# Tuning the electron affinity of CdTe (wurtzite) by thickness of a film with (10-10) faces

Calculations with PW91, carried out in SIESTA, are used to find the thickness of a film with (10-10) faces that brings the electron affinity of CdTe (wurtzite) to 4.10 eV, within 0.03 eV. All structures were first relaxed with PBE. Calculations are available only at the following settings: 4, 8.1, 12.1 and 16.2 Å.

The search begins at 8.1 Å, with a result of 3.82 eV.

The result falls short of the target. To find the direction, a second run follows at 4 Å and yields 3.45 eV.

Going the other way, to 12.1 Å, gives 3.98 eV.

The last step went the right way but not far enough, so the next run goes further, to 16.2 Å. It gives 4.11 eV.

Here the result is close enough to 4.10 eV to fall within the tolerance, which ends the search.